The question is at which pressure the mean nearest-neighbour distance of ZnCu2GeSe4 (I-42m) reaches 2.378 Å, within 0.004 Å. I approached it with PBE calculations in GPAW 26.7.0. It should be said that the calculations are restricted to 0, 2, 4 and 6 GPa.

At 4 GPa, the calculation gives 2.389 Å.

Because pressure usually brings the atoms closer together, and the current value is too high, the appropriate next step is 6 GPa. The run there gives 2.369 Å.

This concludes the search without success. The results for 4 GPa and 6 GPa lie on either side of the target of 2.378 Å, and no setting exists between them, but both miss the tolerance. Closest is 6 GPa, which gives 2.369 Å. Linear interpolation puts the target at approximately 5.1 GPa.